This search covers 10 crystals that contain tungsten. The aim is a volume per atom of 23.750 Å³, with a tolerance of 0.300 Å³, and the volume per atom is computed with PBE+rVV10L in VASP 6.6.1 for one candidate at a time. The following table lists the mean atomic mass of each candidate, known before the search.

```json
[
  {"candidate": "WMoTe2SeS", "structure": "P3m1", "mean atomic mass (u)": 107.67},
  {"candidate": "WMoTe2S2", "structure": "P3m1", "mean atomic mass (u)": 99.85},
  {"candidate": "WTeSe", "structure": "P-3m1", "mean atomic mass (u)": 130.14},
  {"candidate": "TaWTe2Se2", "structure": "P3m1", "mean atomic mass (u)": 129.66},
  {"candidate": "Ta2NbWGe8", "structure": "Pmmm", "mean atomic mass (u)": 101.64},
  {"candidate": "WTeSe", "structure": "P3m1", "mean atomic mass (u)": 130.14},
  {"candidate": "WP", "structure": "WC type", "mean atomic mass (u)": 107.41},
  {"candidate": "WSi2", "structure": "I4/mmm", "mean atomic mass (u)": 80.00},
  {"candidate": "WTeS", "structure": "P3m1", "mean atomic mass (u)": 114.50},
  {"candidate": "ReWTe2Se2", "structure": "P3m1", "mean atomic mass (u)": 130.53}
]
```

We let earlier results guide the search. For crystals that contain tungsten, those with a higher mean atomic mass have mostly shown a larger volume per atom. The search begins with WMoTe2S2, with a volume per atom of 21.344 Å³. Since the value is too low, we picked WMoTe2SeS, which has a higher mean atomic mass of 107.67 u. The result is 22.162 Å³. This falls short of the target. A candidate with a higher mean atomic mass is needed, and WTeS, with a mean atomic mass of 114.50 u, gives 21.759 Å³. The result for WTeS moved away from the target, against the rule of thumb, so the mean atomic mass is not all that counts. Since the value is too low, we picked TaWTe2Se2, which has a higher mean atomic mass of 129.66 u. The result is 23.873 Å³. With this value inside the tolerance, the search is complete and this crystal is the answer.